Using Quantum ESPRESSO with PBEsol, a series of runs is made to locate the pressure at which the phonon-limited electron mobility at 300 K of ZnSe (zinc blende) matches 808.24 cm²/(V s) to within 2.00 cm²/(V s). The mobility also draws on other calculations: HSE06 bands from VASP, and GGA electron–phonon couplings from Quantum ESPRESSO. Calculations can be run only at the following settings: 0, 0.5, 1 and 2 GPa.

Starting at 1 GPa yields 817.76 cm²/(V s). Too high so far. A second run, needed to establish the direction, is made at 0 GPa and returns 799.56 cm²/(V s). On a linear estimate from the two most recent runs, the target lies near 0.48 GPa. A run at 0.5 GPa, the nearest available setting, gives 808.62 cm²/(V s). With this the target of 808.24 cm²/(V s) is met to within tolerance, and no further runs are needed.